**The lattice parameter a of La2Al6AuPt (Cm) as a function of pressure**

At which pressure does the lattice parameter a of La2Al6AuPt (Cm) reach 11.547 Å, within 0.006 Å? We answer this with PBEsol calculations in Quantum ESPRESSO. Only the settings 0, 1, 2 and 4 GPa are available for runs.

The first run, at 0 GPa, gives 11.590 Å. It is known that pressure usually shortens the lattice parameters. The value so far is too high, so the next run uses 1 GPa, with a result of 11.558 Å. The step helped but was too small. At 2 GPa the result is 11.528 Å. Both neighbouring settings, 1 GPa and 2 GPa, miss the tolerance, although the target of 11.547 Å lies between their results. The search therefore reports 1 GPa as the closest, with 11.558 Å. Interpolating linearly between the two results gives an estimate of about 1.4 GPa.